### Finding the share of Mo replaced by Nb at which MoSiC2 (P3m1) has the desired distance to the site's neighbours

At what share of Mo replaced by Nb does the distance to the site's neighbours of MoSiC2 (P3m1) reach 2.109 Å, within 0.002 Å? This is determined by calculations with PBE in the unnamed code. Runs may be made at 0, 5.56, 11.11 and 25 %. No other settings are possible.

The search begins at 11.11 %, with a result of 2.113 Å. The result exceeds the target. To find which way to go, a further run is made at 25 %, which gives 2.118 Å. The last step led away from the target. Turning to the other side, the run at 0 % gives 2.053 Å. The target lies between the results at 0 % and 11.11 %, so the next run is at 5.56 %, between the two. It gives 2.108 Å. The target is 2.109 Å, and this result falls within the tolerance. The search ends after four runs.